### Which strain along [111] under uniaxial stress gives Si3SnC4 (P-43m) the required volume per atom

The task is to find the strain along [111] under uniaxial stress at which the volume per atom of Si3SnC4 (P-43m) reaches 11.130 Å³, within 0.010 Å³. LDA calculations in the unnamed code provide the answer. The setup permits calculations at -3.6, -2.4, -1.2 and 0 % and at no other settings.

At 0 %, the first run yields 11.328 Å³. The current result is too high, and stretching a crystal usually gives it more volume. The search therefore tries -2.4 % next and obtains 11.134 Å³. This lies within the tolerance around the target of 11.130 Å³, so the search stops after two runs.